### Selecting among crystals that contain platinum by maximum atomic spin moment

Calculations with PBE in FLEUR are used to search 12 crystals that contain platinum for one with a maximum atomic spin moment of 2.041 μB, within 0.100 μB. Only one candidate is calculated at a time. The geometries were taken from an earlier relaxation carried out with PBEsol. The table below lists the density of states near the Fermi level of the candidates, taken from earlier calculations.

| candidate | structure | DOS within 0.2 eV of the Fermi level (states/eV per atom) |
|---|---|---|
| Fe2CoPt | Cmmm | 0.904 |
| MnNi2Pt | R-3m | 1.410 |
| Co3Pt2Re3 | Amm2 | 0.847 |
| CoNiPtRu | P4mm | 1.425 |
| MnPtP | half-Heusler | 0.333 |
| Fe4Ni5Pt | P2/m | 0.746 |
| MnFeNi5Pt | Pmmm | 0.705 |
| FeCo2Pt | P2/m | 0.894 |
| CoCuPt2 | P2/m | 1.155 |
| Co2Pd5Pt | Pm | 1.048 |
| Ni2Pt | CdI2 type | 1.512 |
| Ni2PdPt | R-3m | 1.446 |

Earlier results for crystals that contain platinum show that those with a higher density of states near the Fermi level mostly have a smaller maximum atomic spin moment. This is used to guide the choice of the next candidate.

The first candidate chosen is CoNiPtRu. Its maximum atomic spin moment is calculated as 0.000 μB. As the result is too low, Fe4Ni5Pt is taken next, its density of states near the Fermi level of 0.746 states/eV per atom being lower. The calculation gives 2.722 μB. From a linear estimate based on the last two results, the target should be met at a density of states near the Fermi level near 0.916 states/eV per atom. The closest candidate left is Fe2CoPt, with 0.904 states/eV per atom, for which 2.671 μB is obtained. This is too high, so a crystal with a higher density of states near the Fermi level is taken next: CoCuPt2, whose density of states near the Fermi level is 1.155 states/eV per atom. It gives 1.884 μB. The linear estimate from the last two results is a density of states near the Fermi level of about 1.105 states/eV per atom. Since Co2Pd5Pt, at 1.048 states/eV per atom, is the closest candidate remaining, it is calculated next, giving 2.087 μB. This crystal meets the target within the tolerance, and no further candidates are examined after five runs.